### BiSbTe3 (single layer): mean nearest-neighbour distance controlled by strain along the line at right angles to a shortest lattice vector under uniaxial stress

At which strain along the line at right angles to a shortest lattice vector under uniaxial stress does BiSbTe3 (single layer) attain a mean nearest-neighbour distance of 3.0193 Å, to within 0.0005 Å? This was determined from PBEsol calculations performed with VASP 6.6.1. Calculations are available only at the following settings: -1.5, -0.75, 0, +0.75 and +1.5 %.

At 0 %, the calculation gives 3.0239 Å. It is known that stretching a crystal usually moves its atoms apart. As the value so far was too high, the search moved to -0.75 %, where the result was 3.0214 Å.

Drawing a straight line through the two most recent runs gives an estimate of about -1.38 %. The nearest setting available is -1.5 %, which yields 3.0191 Å. With the target of 3.0193 Å reproduced within the tolerance, the search is complete.

The calculations described above are listed in the following table in the order in which they were performed.

| strain (%) | mean nearest-neighbour distance (Å) |
|---|---|
| 0 | 3.0239 |
| -0.75 | 3.0214 |
| -1.5 | 3.0191 |